Which biaxial strain in the (100) plane yields a volume per atom of 10.741 Å³ (within 0.010 Å³) for TiWO4 (Cmmm)? We answer with PET-OMAD-S calculations in UPET 0.3.1. Runs are possible at -1.5, -1, -0.5 and 0 %, and at no other setting.

A first run at −1.5 % returns 10.476 Å³. The current result is too low. We use the fact that stretching a crystal usually gives it more volume and choose −0.5 % as the next setting. This run gives 10.651 Å³.

Through the last two results, a straight line hits the target near +0.01 %. At 0 %, the nearest setting we can use, we get 10.736 Å³. With this run the target 10.741 Å³ is met within the tolerance. The search is complete after three runs.